Among 13 crystals that contain aluminium, we look for one with a minimum direct gap of 3.8 eV, within 0.2 eV. The minimum direct gap is calculated with LDA using ABINIT 10.8.3, for one candidate after another. These calculations start from structures that had been relaxed with r2SCAN, not with the method used for the values themselves.

For each candidate we already know the mean atomic mass, as the following table shows.

```
candidate         mean atomic mass (u)
AlSbO4 (I-4)                     35.46
AlIn3N4 (R-3m)                   53.43
GaAl3N4 (R-3m)                   25.84
Sc2AlInN4 (Cmmm)                 35.97
AlIn3N4 (Pm)                     53.43
Rb2KAlF6 (Fm-3m)                 35.10
AlGa3As3P (Cm)                   61.49
Al2O3 (Cmcm)                     20.39
YSc2AlN4 (Cm)                    32.73
AlPO4 (I-4)                      20.33
Al2CO (P-4m2)                    20.49
Al3SbAsP (Cm)                    51.43
YSc2AlN4 (Pmm2)                  32.73
```

Earlier results for crystals that contain aluminium show that those with a higher mean atomic mass mostly have a smaller minimum direct gap, and this guides the choice of candidates.

First we calculate YSc2AlN4 (Cm) and obtain 1.2 eV. Below the target: a lower mean atomic mass is needed, and AlPO4, at 20.33 u, gives 5.7 eV. A linear estimate from the two most recent results suggests a mean atomic mass of roughly 25.57 u. The closest candidate left is GaAl3N4, at 25.84 u, which yields 3.8 eV. With this result the search ends: this crystal is the one that was looked for.